## Matching a required product of resistivity and mean free path within a set of crystals of space group P-6m2 that contain copper

Calculations with r2SCAN in the unnamed code were run one candidate at a time to find which of 12 crystals of space group P-6m2 that contain copper gives a product of resistivity and mean free path of 15.09 ×10⁻¹⁶ Ω m² within 0.70 ×10⁻¹⁶ Ω m². Previously calculated volumes per atom of the candidates are listed below.

| candidate | volume per atom (Å³) |
|---|---|
| CuRu3 | 13.22 |
| HfTaCu2 | 16.02 |
| TiAl2Cu | 14.82 |
| ZrTaCu2 | 16.16 |
| InCuSn2 | 23.59 |
| Cu3Pt | 12.73 |
| InCuPd2 | 15.97 |
| TiTaCu2 | 14.79 |
| AlCu2Ag | 16.03 |
| Sr2NiCuP2 | 20.25 |
| Sr2NiCuAs2 | 21.92 |
| Cu2SnSb | 18.99 |

The choice was guided by earlier results for crystals of space group P-6m2 that contain copper, among which a larger volume per atom mostly went with a larger product of resistivity and mean free path.

The initial candidate, Sr2NiCuAs2, yielded a product of resistivity and mean free path of 26.56 ×10⁻¹⁶ Ω m².

Since the value exceeded the target, ZrTaCu2 was chosen for its smaller volume per atom of 16.16 Å³. The result was 15.51 ×10⁻¹⁶ Ω m².

This crystal matched the requirement, and the search ended after two runs.